Calculations at the r2SCAN level in GPAW are used here to find, one by one, which of 10 films with (010) faces that contain phosphorus has an electron affinity of 4.992 eV, within 0.080 eV.

Listed here is band gap for the candidates, as found in earlier calculations.

```
candidate,crystal structure,film,band gap (eV)
Al4AsP3(010),Cm,5.9 Å,0.664
Sr3P4(010),Fdd2,8.6 Å,1.254
ZnSiAsP(010),Cc,3.9 Å,1.534
Al6SbAs3P2(010),Cm,18.2 Å,1.673
Al5SbAs3P(010),Cm,8.1 Å,1.498
AlIn2AsP2(010),Cm,10.3 Å,1.378
Al2PN(010),Cm,15.6 Å,2.789
OsP2(010),Pnnm,8.8 Å,0.272
AlB3P2N2(010),Cm,4.6 Å,0.703
In4AsP3(010),Cm,10.5 Å,1.500
```

For films with (010) faces that contain phosphorus, earlier results indicate that electron affinity mostly falls where band gap is larger. The search uses this to pick candidates.

Starting with Al2PN(010), the calculation gives 2.935 eV.

Since the result is too low, Sr3P4(010) is chosen next for its smaller band gap of 1.254 eV, and it gives 2.000 eV.

The result for Sr3P4(010) moved away from the target, against the rule of thumb, so band gap is not all that counts. The search goes on. Since the result is too low, OsP2(010) is chosen next for its smaller band gap of 0.272 eV, and it gives 5.111 eV.

Since the result is too high, Al4AsP3(010) is chosen next for its larger band gap of 0.664 eV, and it gives 5.041 eV.

Here the result is within the tolerance around the target 4.992 eV, so this is the crystal sought.